Screening crystals that contain sodium for a target formation energy

We ask which of 10 crystals that contain sodium has a formation energy of −2.97 eV/atom, within 0.10 eV/atom, and calculate the formation energy one candidate at a time with PBEsol in GPAW 26.7.0.

From earlier calculations, the mean nearest-neighbour distance of each candidate is known:

| candidate | structure | mean nearest-neighbour distance (Å) |
|---|---|---|
| Na2S | antifluorite | 2.815 |
| Na6ZnGa2 | R-3m | 2.883 |
| KNaMn2Fe2As4 | Cmm2 | 2.527 |
| NaLaMg4As4 | P2/m | 2.722 |
| NaTlO2 | R-3m | 2.339 |
| Na4TeO5 | P-1 | 2.087 |
| NaLaAg10 | P6/mmm | 2.840 |
| Na2S | P6_3/mmc | 2.823 |
| Cs2NaInF6 | Fm-3m | 2.327 |
| BaNaHfNbO6 | F-43m | 2.171 |

Among crystals that contain sodium, a larger mean nearest-neighbour distance mostly goes with a higher formation energy, according to earlier results. The search uses this to pick the next candidate.

We begin with Cs2NaInF6, which gives −2.76 eV/atom. Too high. The next candidate, BaNaHfNbO6, has a smaller mean nearest-neighbour distance (2.171 Å) and yields −2.98 eV/atom. With this result the search finds its crystal and stops after two runs.